The question is this. At which biaxial strain in the (010) plane does the minimum direct gap of Zr2SiGeO8 (Pmmm) reach 3.489 eV, within 0.010 eV? Calculations with HSE06@PBE in GPAW will answer it. The structures used here come from an earlier relaxation with PBEsol. The choice of setting is limited. A run can be made at -1.5, -1, -0.5 and 0 % only.

We begin at 0 %. The result is 3.295 eV. The value from the first run is too low. That run used the outermost setting, so nothing lies further in that direction. We therefore turn to −0.5 %, and obtain 3.393 eV.

A linear estimate from the last two results points to about −0.99 %. We take the closest setting, −1 %, and obtain 3.470 eV. The last step went the right way, but not far enough. The next run is at −1.5 %, further on. It gives 3.523 eV. The settings −1.5 % and −1 % are neighbours, and the target of 3.489 eV lies between their results. Neither result is within the tolerance. The closest is −1 %, with 3.470 eV. A straight line between the two results reaches the target at about −1.18 %.